The question here is which pressure brings the density of Si4Ge5Pb2C (P3m1) to 6.39 g/cm³, with a tolerance of 0.02 g/cm³. The runs were done with LDA in CP2K 2026.2. The set of possible settings is limited to 0, 1.5, 3 and 4.5 GPa.

The first run, at 1.5 GPa, gives 6.25 g/cm³.

Our value is too low. It is known that pressure raises the density. Following that, we try 4.5 GPa and obtain 6.53 g/cm³.

A linear estimate from the last two runs puts the target near 3.0 GPa. We run at 3 GPa, the closest setting available, and get 6.39 g/cm³.

This is within the tolerance, so the search ends here.